Ga4TeSe3 (P3m1): which strain along [0001] under uniaxial stress gives a minimum direct gap of 0.942 eV, to within 0.006 eV? Calculations with r2SCAN+D3(BJ) in VASP should answer this. Structures were relaxed beforehand with PBE+D3(BJ). Only -0.5, 0, +0.5 and +1 % can be run, and nothing else is available.

Run 1, at 0 %, gives 0.856 eV. Too low so far, and one run does not show which way to move. Second run at +0.5 %: 0.898 eV. From a linear estimate the target lies at about +1.02 %. The run at +1 %, as near as is available, gives 0.940 eV. Inside the tolerance, so search finished. Total: three runs.